Screening crystals that contain molybdenum for a target mean nearest-neighbour distance

Target: a mean nearest-neighbour distance of 2.125 Å within 0.030 Å, among 10 crystals that contain molybdenum. Each candidate is calculated in turn with PBEsol in VASP. Each candidate's mean atomic mass is known beforehand and listed below.

| candidate | structure | mean atomic mass (u) |
|---|---|---|
| Hf2Mo3N5 | I4/mmm | 71 |
| NiCuIrMo | Pmmm | 103 |
| Ta2Nb2VMoN6 | P-6 | 65 |
| CrMoCN | Cm | 43 |
| Ta3Mo3C2N | P3 | 97 |
| PtMo | P-3m1 | 146 |
| ReMo4 | C2/m | 114 |
| W2MoO9 | P-3m1 | 51 |
| ZnCdWMoO8 | P2 | 49 |
| TiMoN | P3m1 | 53 |

The choice is guided by earlier results for crystals that contain molybdenum: where the mean atomic mass is higher, the mean nearest-neighbour distance is mostly larger as well. For TiMoN, the first candidate, the mean nearest-neighbour distance is 2.066 Å. This is too low, so a crystal with a higher mean atomic mass comes next: Hf2Mo3N5, with 71 u. It gives 2.133 Å. The value falls inside the tolerance, so the search stops with this crystal.